The question is which of 8 crystals of four elements has an effective electron mass of 0.15 mₑ, within 0.01 mₑ. The effective electron mass is calculated with PBE in GPAW 26.7.0, one candidate after the other. Structure relaxation was done with PBEsol prior to the calculations listed here.

Below is the band gap for each candidate. These values come from earlier calculations.

| candidate | structure | band gap (eV) |
|---|---|---|
| AlGa2InP4 | Pm | 1.264 |
| Al2Ga2Bi2Se9 | Pbam | 0.512 |
| HfGeSn2O8 | Pm | 1.736 |
| SiGeSn2O8 | P2/m | 1.510 |
| AlGaIn2O6 | Imm2 | 2.206 |
| ScInB2N4 | P3m1 | 1.336 |
| Ga4In2As3P3 | P1 | 0.694 |
| ScAl2GaO6 | Cm | 3.816 |

The choice follows a trend seen in earlier results for crystals of four elements. When the band gap is larger, the effective electron mass is mostly larger too.

We start with ScInB2N4. It gives 0.39 mₑ.

The result is above the target. Next is Al2Ga2Bi2Se9, whose band gap is smaller, at 0.512 eV. It gives 0.15 mₑ.

This crystal is the match. The search took two runs.